For BN (P-6m2), the aim is a band gap of 4.17 eV, within 0.02 eV, and the number of layers needed for it is sought through calculations with LDA in FLEUR. Prior to the calculations, rev-vdW-DF2 was used to relax the crystal structures. Runs could be performed at 1, 2, 3 and 4 layers and at no other settings.

Starting at 3 layers, the value obtained is 4.24 eV. A second run at 2 layers is needed, because the value is too high and one run does not reveal which way to move. It gives 4.30 eV. Turning in the other direction, a run at 4 layers gives 4.17 eV. The result falls within the tolerance, which concluded the search.